**Effect of pressure on the lattice parameter a of KEuHfWO6 (F-43m)**

At what pressure does the lattice parameter a of KEuHfWO6 (F-43m) come to 8.130 Å, within 0.005 Å? Calculations with MACE-MPA-0 in MACE 0.3.16 answer this. The runs are restricted to 0, 1.5, 3, 4.5 and 6 GPa.

Initially, at 0 GPa, the value is 8.180 Å. The result is too high, and because pressure usually shortens the lattice parameters, the correction points toward 3 GPa. The run there gives 8.131 Å. As this lies within the tolerance, no further runs are needed. The search took two runs.